Search over biaxial strain in the (001) plane for a target density of BaSrTiSnO6 (F-43m)

Calculations (rigid-ion Morse, LAMMPS 22 Jul 2025) are used to find at which biaxial strain in the (001) plane the density of BaSrTiSnO6 (F-43m) equals 6.289 g/cm³, to within 0.010 g/cm³. Runs are possible only at the following settings: -4.5, -3, -1.5 and 0 %.

A first run at −3 % gives 6.383 g/cm³. Because stretching a crystal usually lowers its density, and the value obtained so far is too high, the search was moved to 0 %. This run gave 6.190 g/cm³. By a straight line through the two latest results, the target lies at about −1.5 %. The run at −1.5 %, nearest to it, gives 6.289 g/cm³. This is within the tolerance, and the search ends.

All runs are collected below in the order performed.

| strain (%) | density (g/cm³) |
|---|---|
| −3 | 6.383 |
| 0 | 6.190 |
| −1.5 | 6.289 |